# Finding the share of Zr replaced by Hf that gives ZrPbS3 (Pnma) the right lattice parameter b

To settle which share of Zr replaced by Hf yields a lattice parameter b of 3.6870 Å for ZrPbS3 (Pnma), within 0.0010 Å, a series of PET-OMAD-S+D3(BJ) calculations was run in UPET. Because runs can only be performed at 0, 25, 50, 75 and 100 %, the question comes down to choosing among these settings.

The first run, at 50 %, gives 3.6813 Å. Too low, then. With just one result there is no telling which way to turn, so the search tries 0 % next and obtains 3.6936 Å.

A linear estimate from the last two runs points to roughly 27 %, so the next run uses the nearest available setting, 25 %, and yields 3.6874 Å. The result sits close enough to the target to count as a hit, and the search finishes after three runs.